For Cd4Pt3 (C2/m), the biaxial strain in the (001) plane required to bring the mean nearest-neighbour distance to 2.7358 Å, within 0.0006 Å, was established by a series of PBE calculations with the unnamed plane-wave code. Only the settings -1.5, -1, -0.5 and 0 % could be sampled in the calculations.

A first run at 0 % gave 2.7479 Å.

The value obtained so far was too high. Since stretching a crystal usually moves its atoms apart, the search moved to -1 %, which gave 2.7397 Å.

The target is reached at about -1.48 % according to a straight line through the last two results. At -1.5 %, the closest available setting, 2.7357 Å was found.

Agreement within the tolerance was thereby reached after three runs, and the search was ended.